Which of 16 nitrogen-doped crystals has a change in volume per atom of 1.050 %, within 0.200 %? To find out, we calculate the change in volume per atom with GFN1-xTB in tblite 0.8.0, one candidate at a time.

The table below lists the distance to the site's neighbours for each candidate, taken from earlier calculations.

```
candidate   crystal structure                                                                defect  mean distance to neighbours (Å)
Ge7C                    P-43m                                             N-doped, cell of 32 atoms                             2.36
W4Se5S3                  P3m1                                             N-doped, cell of 36 atoms                             2.01
Si7Ge                    R-3m   N-doped, +0.8% biaxial strain in the (0001) plane, cell of 32 atoms                             2.31
PtS                  P4_2/mmc    N-doped, +1.5% biaxial strain in the (001) plane, cell of 32 atoms                             2.03
RuO2                   rutile                                             N-doped, cell of 24 atoms                             1.88
TiC                 rock salt                                             N-doped, cell of 32 atoms                             2.14
AlGa2As2P                  Pm                                             N-doped, cell of 24 atoms                             2.16
WSeS                    P-3m1   N-doped, +1.5% biaxial strain in the (0001) plane, cell of 24 atoms                             2.01
Si3Ge2C                  P3m1  N-doped, +2.25% biaxial strain in the (0001) plane, cell of 24 atoms                             1.69
Ga3InAs2P2                R3m                                             N-doped, cell of 32 atoms                             2.25
WMoS4                   P-6m2                                             N-doped, cell of 24 atoms                             2.00
Nb3S4                  P6_3/m                                             N-doped, cell of 28 atoms                             2.35
TiRu3O8                  Cmmm                                             N-doped, cell of 24 atoms                             1.87
SiC                      Pmm2    N-doped, +2.4% biaxial strain in the (010) plane, cell of 32 atoms                             1.76
Si7SnC8                    Cm                                             N-doped, cell of 32 atoms                             1.96
WMo3S8                   Pmm2                                             N-doped, cell of 24 atoms                             2.00
```

For nitrogen-doped crystals, earlier results show that the distance to the site's neighbours and the change in volume per atom mostly move in opposite directions, so that a larger distance to the site's neighbours goes with a smaller change in volume per atom. We used this trend to pick the next candidate.

We begin the search with N-doped Si7Ge and obtain a change in volume per atom of -2.507 %. The result is below the target. Following the rule of thumb, we turn to a smaller distance to the site's neighbours and try N-doped RuO2 (1.88 Å), which gives 0.464 %. A linear estimate from the last two results points to a distance to the site's neighbours of roughly 1.80 Å. Among the crystals not yet calculated, N-doped SiC is nearest at 1.76 Å, and we obtain 1.101 %. So this is the crystal that was sought, and the search ends at this point.